Calculations with r2SCAN in VASP were used to determine the biaxial strain in the (001) plane at which ZrSnO4 (C2) attains a density of 3.011 g/cm³, within 0.004 g/cm³. Within this study, runs can be made at 0, +0.5, +1 and +1.5 % and at no other setting.

A first calculation at +0.5 % results in 3.043 g/cm³. At this stage the result was too high. It is known that stretching a crystal usually lowers its density, so +1.5 % was chosen next, giving 2.982 g/cm³. The linear estimate from the last two runs is about +1.02 %. Choosing the nearest setting, +1 %, gives 3.013 g/cm³. This lies within the tolerance, and the search for 3.011 g/cm³ ended after three runs.